Finding the strain along [111] under uniaxial stress that gives Si3As4 (P-43m) the band gap I want

The aim is to locate the strain along [111] under uniaxial stress for which the band gap of Si3As4 (P-43m) comes to 1.44 eV within 0.02 eV, using PBE0 in PySCF. The geometries used here come from an earlier relaxation with r2SCAN. The choice is restricted to -4.5, -3, -1.5 and 0 %, since those are the only settings at which runs can be made.

At 0 %, the first result is 1.65 eV.

The first run used the setting at the very end of the range, and its result was too high, so the search continued with the settings on the only side left, beginning with -3 %. It gave 1.45 eV.

That falls within the tolerance, so no further runs are needed.